## Selecting from crystals of three elements by minimum direct gap

We have 10 crystals of three elements and want one with a minimum direct gap of 2.1 eV, give or take 0.2 eV. The minimum direct gap is obtained from HSE06@PBE calculations in GPAW, for one candidate after another. Before these calculations, the structures were relaxed using PBE, which is not the method used for the values here. As a guide, the following table lists the mean atomic mass of each candidate, which is known beforehand.

```
candidate	mean atomic mass (u)
Al5GaN6 (R32)	24.06
Ca2ClF3 (R3m)	28.77
NbBiO4 (P2/c)	60.98
LuGa3O6 (R3)	48.01
Al2GaP3 (I-4m2)	36.10
Cd2HgTe3 (Imm2)	134.70
AlH3O3 (P2_12_12_1)	11.14
KSbO3 (R-3)	41.77
CdPbS2 (P3m1)	95.93
Na2SO (P31m)	23.51
```

Earlier results for crystals of three elements show that those with a higher mean atomic mass mostly have a smaller minimum direct gap. This guides the choice of the next candidate. For the first candidate, LuGa3O6, the calculation gives 4.4 eV. The result lies above the target. We therefore move to CdPbS2, with a higher mean atomic mass of 95.93 u, and obtain 2.5 eV. To bring the value down, we pick Cd2HgTe3, whose mean atomic mass of 134.70 u is higher. This yields 0.7 eV. There is no match, then. According to both the search rule and the results in hand, the crystal we want ought to have a mean atomic mass somewhere between 95.93 u and 134.70 u. None of the untried candidates lies between those values. Of everything computed, CdPbS2 came closest, at 2.5 eV.